Selecting from crystals of space group Cm by maximum zone-centre phonon frequency without LO shift

Among 8 crystals of space group Cm, we look for a maximum zone-centre phonon frequency without LO shift of 280 cm⁻¹ within 7 cm⁻¹, computing each candidate with PET-OMat-S+D3(BJ) in UPET 0.3.1.

Earlier calculations give the bulk modulus for every candidate, as the following table shows.

```
candidate	bulk modulus (GPa)
AlGa2P2N	100.00
ScSb3Te2Se4	36.54
Al2Ga5InAs8	64.93
WMoTe4	50.04
Al2Ga5InP8	80.45
Al6SbAs3P2	73.54
Ga2In2Se3S	29.44
Al2Ga5InSb8	50.08
```

Earlier results for crystals of space group Cm show that those with a higher bulk modulus mostly have a higher maximum zone-centre phonon frequency without LO shift. This guides the choice of the next candidate. We start with AlGa2P2N. The calculation gives 667 cm⁻¹. The result lies above the target. We move to a lower bulk modulus and choose ScSb3Te2Se4 (36.54 GPa), which yields 229 cm⁻¹. The last two results define a line that meets the target at a bulk modulus of roughly 43.93 GPa. We choose WMoTe4, with 50.04 GPa, and get 277 cm⁻¹. With its value inside the tolerance around the target of 280 cm⁻¹, this crystal completes the search after three runs.